Which of 15 crystals that contain molybdenum has a mean nearest-neighbour distance of 2.80 Å, within 0.03 Å? To find out, we run OFR2 calculations in VASP 6.6.1, one candidate per run.

Already known for each candidate is its mean atomic mass, shown below.

| candidate | structure | mean atomic mass (u) |
|---|---|---|
| NbCrMo | Imma | 80.28 |
| MoB | Cmcm | 53.38 |
| Cr2Mo2C3 | C2/m | 47.42 |
| Mo2N | P-31m | 68.64 |
| VMo7C4 | P3m1 | 64.22 |
| Mo2C | CdI2 type | 67.97 |
| Mo2Si | P-62m | 73.33 |
| Mo3PC2 | R32 | 57.14 |
| Al4CuMo | I4/mmm | 44.57 |
| Nb2CrMo3 | R-3m | 87.61 |
| MoP | WC type | 63.46 |
| Mo2AsP | Pmm2 | 74.45 |
| IrMo7 | Pm-3 | 107.98 |
| Ta2WMo | Heusler | 160.42 |
| Nb7Mo | I4/mmm | 93.29 |

We can lean on earlier results here. For crystals that contain molybdenum, a higher mean atomic mass mostly comes with a larger mean nearest-neighbour distance.

Starting with MoB, we get a mean nearest-neighbour distance of 2.08 Å. This undershoots. The search turns to IrMo7, whose mean atomic mass is higher at 107.98 u. The result is 2.56 Å. Below the target. Next is Ta2WMo, whose mean atomic mass is higher at 160.42 u, giving 2.78 Å. Here we have it: this crystal is the one we wanted.